Question: at which number of layers does the electron affinity of AuBr (P4_2/ncm) reach 3.54 eV, within 0.01 eV? Answered by calculations with r2SCAN+D3(BJ) in VASP. Available settings for the runs: 1, 2, 3 and 4 layers. No other values can be run.

Starting at 2 layers, the result is 3.45 eV.

With the value too low and only one run so far, the next run is at 3 layers. It gives 3.53 eV.

That meets the target 3.54 eV within tolerance. Search stopped after two runs.